The task is to find the biaxial strain in the (10-10) plane that gives Y6ScInN8 (R-3m) a density of 6.104 g/cm³, to within 0.010 g/cm³. The runs use PET-OMat-S in UPET. Calculations are available only at the following settings: -3, -2, -1 and 0 %.

The search begins at 0 %, with a result of 5.926 g/cm³. So far the result is too low. It is known that stretching a crystal usually lowers its density. The search therefore continues with −1 % and obtains 6.013 g/cm³. A straight line through the last two runs reaches the target at about −2.0 %. The nearest available setting is −2 %, which gives 6.102 g/cm³. That falls within the tolerance, which ends the search. It took three runs in total.